# Search among crystals that contain silicon for a given effective electron mass

I want to find which of the 11 crystals that contain silicon reaches an effective electron mass of 0.141 mₑ, within 0.030 mₑ. To answer this I calculate one candidate at a time with WC in SIESTA 5.4.2. Structural relaxation was done separately, with PBE, before the calculations reported here.

From earlier calculations I already have the band gap of every candidate. They are listed here.

| candidate | structure | band gap (eV) |
|---|---|---|
| Zr2HfSiO8 | I-4 | 3.953 |
| SiGeSnO6 | P2 | 2.610 |
| HfSi3GeSnN8 | Pm | 1.993 |
| ZrSiGeO6 | P2 | 4.407 |
| Si2GeSnO8 | Amm2 | 1.565 |
| HfSi3O8 | C2 | 5.553 |
| Si2GeSnO8 | P2/m | 1.763 |
| YAlSi2O7 | C2/m | 4.405 |
| Cd2SiSnN4 | Pc | 0.611 |
| Si2SnC3 | Cm | 0.810 |
| TiSi4C5 | R3m | 0.871 |

I picked the candidate using earlier results for crystals that contain silicon, where the effective electron mass is mostly larger when the band gap is larger.

The first calculation, for Si2GeSnO8 (Amm2), gives an effective electron mass of 0.293 mₑ. That is too high, so the next candidate should have a smaller band gap. I chose Si2SnC3, whose band gap is 0.810 eV. It gives 0.304 mₑ. Contrary to the rule, Si2SnC3 ends up further from the target. Band gap does not decide everything, and the search goes on. Since the result is above the target, I picked a crystal with a smaller band gap: Cd2SiSnN4, at 0.611 eV. It gives 0.126 mₑ. This crystal meets the criterion, so I stopped after three runs.